**Searching crystals of space group C222_1 for a set transverse speed of sound**

The task was to find, among 9 crystals of space group C222_1, one whose transverse speed of sound was 3.5 km/s within 0.1 km/s. Candidates were calculated one at a time with PET-MAD-S 1.6 in UPET.

Below is the mean atomic mass of each candidate, which was known before the search.

| candidate | mean atomic mass (u) |
|---|---|
| Si2Ge3Sn | 65.46 |
| Si4GeSn | 50.61 |
| In3SbP2 | 88.03 |
| BaSrSi4 | 56.22 |
| BaCaSi4 | 48.29 |
| AlGa2Sb2As | 80.81 |
| AlGa2AsN2 | 44.89 |
| AlGaInSb2P | 81.00 |
| Al3AsP2 | 36.30 |

In earlier results for crystals of space group C222_1, the transverse speed of sound was mostly lower when the mean atomic mass was higher. The candidates were chosen with this in mind.

First, In3SbP2 was calculated and gave 2.3 km/s.

Since the result was too low, we chose Si4GeSn, with a lower mean atomic mass of 50.61 u. It gave 3.5 km/s.

After two runs, Si4GeSn gave 3.5 km/s and met the target.